## Worked example: the biaxial strain in the (001) plane at which GaIn4Sb5 (Cm) reaches a given density

At what biaxial strain in the (001) plane does the density of GaIn4Sb5 (Cm) reach 5.31 g/cm³, to within 0.01 g/cm³? We answer this with calculations using SevenNet-l3i5 in SevenNet. Runs are available at -2.4, -1.2, 0, +1.2 and +2.4 % only, so the answer must be sought among these settings.

At -1.2 % the calculation gives 5.43 g/cm³.

Our value is too high at this stage. Since stretching a crystal usually lowers its density, the next setting to try is 0 %, and it gives 5.37 g/cm³.

A linear estimate from the last two runs puts the target at roughly +1.2 %. The nearest setting we can use is +1.2 %, and there the result is 5.31 g/cm³.

The value is now close enough to 5.31 g/cm³, and no further runs are needed.